Calculations with rev-vdW-DF2, run in VASP, are used here to find the pressure that brings the lattice parameter a of CdSnS2 (P4mm) to 5.0024 Å within 0.0040 Å. Runs are possible at 0, 0.5, 1 and 2 GPa, and at no other settings.

A first calculation is made at 0 GPa. It returns 5.0300 Å.

The result so far is too high, and physics points the way: pressure usually shortens the lattice parameters. Moving accordingly to 0.5 GPa gives 5.0161 Å.

A linear estimate puts the target at about 0.99 GPa. With 1 GPa as the closest available setting, the calculation returns 4.9997 Å.

That meets the target within the tolerance, so no further runs are needed.